Selection of a crystal by density among crystals of space group Pm-3m

Target: a density of 19.8 g/cm³, within 0.7 g/cm³. Candidates: 8 crystals of space group Pm-3m. Method: PBEsol in VASP, one candidate per run. Known values of the mean atomic mass for all candidates are given in the following table.

```
candidate,mean atomic mass (u)
La,139
B,11
AlFe3B,41
Ru,101
Mg,24
Os,190
Na,23
Ir,192
```

Among crystals of space group Pm-3m, a higher mean atomic mass has mostly been found together with a higher density in earlier results. This trend is used to select candidates. The first candidate is B. Its density comes out as 2.7 g/cm³. Too low. Moving to a higher mean atomic mass, the next run is Os (mean atomic mass 190 u), with a result of 19.5 g/cm³. Os meets the target with 19.5 g/cm³, after two runs.